### The lattice parameter a of Sc2GeTe2Se2 (I-4m2) as a function of share of Sc replaced by Sb

This section locates, by PBE calculations in VASP 6.6.1, the share of Sc replaced by Sb for which the lattice parameter a of Sc2GeTe2Se2 (I-4m2) equals 8.11 Å within 0.02 Å. Calculations are available only at 0, 25, 50, 75 and 100 %.

We begin at 100 %, which gives 8.36 Å. Because the first run, at the end of the range, produced a value above the target, the search continued on the only side left. The run at 50 % gave 8.20 Å. A straight line through the two most recent points meets the target near 22 %. The run at 25 %, the nearest possible setting, yields 8.12 Å. The target of 8.11 Å is thus met within the tolerance, and the search stops here.

The following table summarizes all runs in the order in which they were carried out.

```
share replaced (%)  a (Å)
100                  8.36
50                   8.20
25                   8.12
```